Screening of crystals that contain manganese by maximum atomic spin moment

The search covers 14 crystals that contain manganese and seeks a maximum atomic spin moment of 1.290 μB, within 0.100 μB. The maximum atomic spin moment of each candidate is calculated separately with PBE in CP2K.

The table below lists the density of states near the Fermi level of every candidate, taken from earlier calculations.

```
candidate,DOS within 0.2 eV of the Fermi level (states/eV per atom)
MnPtP (P-62m),0.64
NbMn (Cmmm),1.17
MnZn2CdO4 (P3m1),0.10
MnFeCoPt (Amm2),0.69
VMnO4 (Cmmm),0.33
Mn2TeSe (P4/mmm),0.36
Mn2TeS (R3m),0.29
ScMnBi2O6 (R3),0.39
MnFe5Ge2Sn2 (Cm),0.62
MnCo2RuPb2 (P-3m1),0.55
Mn6GaSn (P-6m2),1.03
MnPdSb (half-Heusler),0.33
MnAgP (P-62m),0.70
K2MnAuCl6 (P-3m1),0.47
```

Within crystals that contain manganese, earlier results link a higher density of states near the Fermi level to a smaller value of maximum atomic spin moment in most cases. The candidates are chosen accordingly.

The calculation for Mn6GaSn, taken first, yields 2.199 μB. The result lies above the target. The search therefore moves to NbMn, whose density of states near the Fermi level is higher at 1.17 states/eV per atom, and obtains 1.303 μB. This crystal fulfils the condition, which concludes the search.